Among 11 crystals that contain strontium, which one has a formation energy close to -1.963 eV/atom? We accept anything within 0.070 eV/atom. Each run is an r2SCAN calculation in VASP 6.6.1.

We start from what earlier calculations give us. That is the volume per atom of every candidate, listed below.

| candidate | structure | volume per atom (Å³) |
|---|---|---|
| SrS | rock salt | 27.65 |
| SrPbO3 | Imma | 14.92 |
| SrRuO3 | I4/mcm | 12.19 |
| BaSrS3 | I4_1md | 27.68 |
| Sr2CdWO6 | Imm2 | 14.08 |
| Sr3Hf2TiO9 | P4/mmm | 13.26 |
| Sr2CuSO2 | Immm | 17.99 |
| Sr6GaBiO2 | P4/mmm | 27.13 |
| BaSrZr2O6 | P4/mmm | 14.59 |
| SrO | zinc blende | 21.92 |
| SrTiO3 | I4/mcm | 11.98 |

Earlier results give us a hint for crystals that contain strontium. Those with a larger volume per atom mostly have a higher formation energy as well. We let this guide the choice. The first candidate is Sr6GaBiO2. Its formation energy comes out at -1.605 eV/atom. The result is too high, so the next volume per atom should be smaller. Sr2CuSO2 has 17.99 Å³. It gives -1.873 eV/atom. A linear estimate from the last two points says the volume per atom should be about 14.92 Å³. The closest remaining candidate is SrPbO3, with 14.92 Å³. Its result is -1.950 eV/atom. This meets -1.963 eV/atom within the tolerance. So the search has found its crystal.